At what biaxial strain in the (001) plane is the density of HgGeSe2 (Pmn2_1) equal to 7.473 g/cm³, within 0.030 g/cm³? We settle this with PBEsol calculations in VASP. Calculations can be done at -2.4, -1.2, 0, +1.2 and +2.4 % and at no other settings.

At −2.4 %, the first result is 7.833 g/cm³. We are too high at the moment. Recall that stretching a crystal usually lowers its density. Following that, we try −1.2 % next, which gives 7.750 g/cm³.

A straight line through the last two runs reaches the target at about +2.8 %. The nearest available setting is +2.4 %, and it gives 7.326 g/cm³. From a linear estimate, the target should lie near +1.2 %. The closest setting available is +1.2 %, giving 7.467 g/cm³. That meets the target, so we stop after four runs.